This section determines the pressure that brings the lattice parameter c of AlB3N4 (Imm2) to 4.677 Å within 0.001 Å. The calculations use PBE+D3(BJ) in VASP 6.6.1. The setting must come from the list 0, 2, 4, 6 and 8 GPa, as these are the only values at which a run is possible.

The search opens with a run at 0 GPa. It yields 4.705 Å. So far the value is too high. Given that pressure usually shortens the lattice parameters, the search turns to 4 GPa, where the calculation yields 4.690 Å.

From a linear estimate through the last two points, the target lies at about 7.5 GPa. At 8 GPa, the closest available setting, the calculation gives 4.677 Å. With this value inside the tolerance, the search stops. It takes three runs in all.